This section traces a search for the biaxial strain in the (110) plane at which the band gap of Si5GeN8 (I-4) equals 4.89 eV, within 0.03 eV, based on HSE06@PBE calculations performed in GPAW. The structures used here had previously been relaxed with PBE. Calculations are available only at the following settings: 0, +1, +2 and +3 %.

The first run, at 0 %, gives 5.06 eV. Starting from an end setting, the search obtained a value above the target, so only settings on the opposite side remain under consideration. Of these, +2 % is taken next and gives 4.65 eV. The last two runs, joined by a straight line, point to roughly +0.8 %. At +1 %, the closest setting available, the value is 4.88 eV. This meets the target of 4.89 eV within the tolerance, which concludes the search after three runs.

The table below lists every run described above, in the order in which it was carried out.

```
strain (%)  band gap (eV)
0                    5.06
2                    4.65
1                    4.88
```